Question: at what thickness of a film with (10-10) faces does the band gap of AlN (wurtzite) reach 3.26 eV, within 0.01 eV? I answered this with r2SCAN calculations in VASP. Only 8.1, 10.8, 13.5 and 16.2 Å can be run, and nothing in between.

A first run at 10.8 Å yields 3.17 eV.

Too low. With a single point the direction is unknown, so a second run at 8.1 Å: 3.08 eV.

That step went the wrong way, so next is 13.5 Å, on the other side: 3.23 eV.

That step went the right way but not far enough, so next is 16.2 Å: 3.26 eV.

This meets the target within the tolerance. Total: four runs.